Transverse strain of Si3SnO8 (P2/m) as a function of strain along [001] under uniaxial stress

The strain along [001] under uniaxial stress is sought at which the transverse strain of Si3SnO8 (P2/m) comes to 0.5 %, within 0.1 %. The transverse strain is calculated with rigid-ion Morse in LAMMPS 22 Jul 2025. Only the settings -1.5, -0.75, +0.75 and +1.5 % are available for calculation.

First run, at +0.75 %: -0.2 %.

Result so far: too low. Known relation: a crystal that is stretched in one direction usually shrinks across it. Next setting accordingly: -1.5 %. Value: 0.5 %.

This is close enough to the target, and the search ends here after two runs.